This section searches 16 crystals of two elements for one with a maximum zone-centre phonon frequency without LO shift of 1074 cm⁻¹, within 30 cm⁻¹, calculating one candidate at a time with PET-MAD-S 1.6+D3(BJ) in UPET 0.3.1. Earlier calculations give the following values of mean nearest-neighbour distance for the candidates.

| candidate | structure | mean nearest-neighbour distance (Å) |
|---|---|---|
| GeO2 | P6_222 | 1.73 |
| CO2 | P6_222 | 1.38 |
| ZrS2 | CdI2 type | 2.57 |
| HgSe | P3_221 | 2.51 |
| AlN | rock salt | 2.01 |
| AlSe | C2/m | 2.45 |
| ZnO | zinc blende | 1.96 |
| Si3As4 | P31c | 2.35 |
| BP | zinc blende | 1.96 |
| V2O5 | P2_1/m | 1.69 |
| BaSe | rock salt | 3.30 |
| GaTe | R3m | 2.55 |
| CaSe2 | I4/mmm | 2.65 |
| InS | R3m | 2.52 |
| CdCl2 | R-3m | 2.64 |
| AsP5 | Cm | 2.24 |

Earlier results for crystals of two elements show that those with a larger mean nearest-neighbour distance mostly have a lower maximum zone-centre phonon frequency without LO shift. This guides the choice of candidates.

Starting with AsP5, the calculation gives 435 cm⁻¹. This is too low, so a crystal with a smaller mean nearest-neighbour distance comes next: V2O5, whose mean nearest-neighbour distance is 1.69 Å. It gives 1057 cm⁻¹. That is close enough to 1074 cm⁻¹, so the search stops after two runs.